We want to find the thickness of a film with (001) faces at which the mean nearest-neighbour distance of Sc3Ga2N5 (C2/m) reaches 2.07 Å, within 0.01 Å. To answer this, we run calculations with PBEsol in VASP. For this question, the available settings are 4.9, 9.8, 14.8 and 19.7 Å, and we cannot compute any values in between.

We start at 4.9 Å and obtain 2.01 Å.
I start at one end of the range, and the result falls short. This leaves settings on one side only. With 9.8 Å, the value becomes 2.02 Å.
We are moving the right way but have not yet reached the target, so we continue to 14.8 Å and obtain 2.05 Å.
The direction is right but the step is too small. At 19.7 Å, further along, the result is 2.07 Å.
This meets the target of 2.07 Å within the tolerance, and the search finishes after four runs.